At which pressure does the lattice parameter b of SiGe2 (Imm2) attain 11.51 Å, within a tolerance of 0.02 Å? This question is addressed by Tersoff calculations in LAMMPS. The set of settings at which runs were possible comprises 0, 2, 4 and 8 GPa and no others.

The search starts at 4 GPa and returns 11.66 Å. The value obtained so far is too high. Since pressure usually shortens the lattice parameters, the next run used 8 GPa, which gave 11.52 Å. This falls within the tolerance, and the search is accordingly concluded.